The goal is to find, among 9 crystals of space group R-3m that contain oxygen, one with a density of 3.06 g/cm³ ± 0.20 g/cm³. Each candidate is calculated with r2SCAN in VASP. The mean atomic mass is available for each candidate beforehand:

```
candidate  mean atomic mass (u)
SnO2                       50.2
MnO                        35.5
ZnO                        40.7
TiO2                       26.6
CoO                        37.5
MgO2                       18.8
ScHO2                      19.5
KTaO3                      53.6
VPtO2                      69.5
```

Earlier results for crystals of space group R-3m that contain oxygen show that those with a higher mean atomic mass mostly have a higher density. This guides the choice of the next candidate. The first candidate is ZnO, with a density of 6.91 g/cm³. Too high. The next candidate, MgO2, has a lower mean atomic mass of 18.8 u and gives 3.13 g/cm³. It is the crystal that was looked for, found after two runs.